Aim: among 11 films that contain bismuth, find one with a band gap of 3.44 eV, within 0.07 eV. Candidates are calculated one by one with PBEsol in GPAW.

Each candidate has a known mean nearest-neighbour distance from earlier calculations. They are as follows.

```
candidate,crystal structure,film,mean nearest-neighbour distance (Å)
NaBiTe2(11-20),R3m,10.5 Å,2.92
CsBiF6(11-20),–,"8 Å, F at the surface",2.14
GaInBi2(001),P-4m2,9.6 Å,2.97
Ta3BiAs2P3(100),–,"12 Å, Bi at the surface",2.57
SrBi3(111),Cu3Au type,11.5 Å,3.38
Rb2K3Bi5S10(11-20),–,"10 Å, Rb at the surface",2.81
Li2LuBiS4(010),C2/m,5.8 Å,2.55
In2BiTe3(10-10),P-3m1,11.5 Å,2.99
TlBiS2(11-20),R-3m,4.1 Å,2.66
Au3Sn2Bi(110),–,"15 Å, Bi at the surface",2.99
TaBiTe4(100),Pmn2_1,7.7 Å,2.71
```

In earlier results for films that contain bismuth, the band gap was mostly smaller where the mean nearest-neighbour distance was larger. This rule, limited to films that contain bismuth, informs the selection. Starting with In2BiTe3(10-10), the result is 0.00 eV. Below the target, so the search moves to a smaller mean nearest-neighbour distance. CsBiF6(11-20), with 2.14 Å, gives 3.44 eV. Having found the crystal that meets the target, the search stops after two runs.